# Finding a crystal with a given volume per atom among crystals of space group Cmmm that contain oxygen

Among 15 crystals of space group Cmmm that contain oxygen, I searched for one whose volume per atom is 10.15 Å³ to within 0.30 Å³. Each candidate was calculated separately with CHGNet 0.3.0 in the chgnet package.

The candidates and their known mean atomic mass are as follows.

| candidate | mean atomic mass (u) |
|---|---|
| Ta2O5 | 63.13 |
| Ti3VO8 | 26.88 |
| VIrO4 | 51.19 |
| NbFeSe2O2 | 56.45 |
| ZrHf3O8 | 62.89 |
| TiVO4 | 27.13 |
| Ti2Sn3O10 | 40.79 |
| Cr2S3O3 | 31.02 |
| SnSiO4 | 35.13 |
| TiNbO4 | 34.13 |
| TaVO4 | 49.31 |
| TiTaO4 | 48.80 |
| GeSnO4 | 42.56 |
| VCoO4 | 28.98 |
| Ti3SiO8 | 24.97 |

Earlier results for crystals of space group Cmmm that contain oxygen link the two properties: a higher mean atomic mass mostly means a larger volume per atom. I pick the candidate accordingly.

I began with Ta2O5, whose volume per atom I calculated as 14.14 Å³. To bring the value down, I picked GeSnO4, with a lower mean atomic mass (42.56 u), and got 11.17 Å³. By a linear estimate from the last two results, the target corresponds to a mean atomic mass near 35.50 u. The closest candidate left is SnSiO4, at 35.13 u. It gave 10.15 Å³. This crystal is the one I was looking for.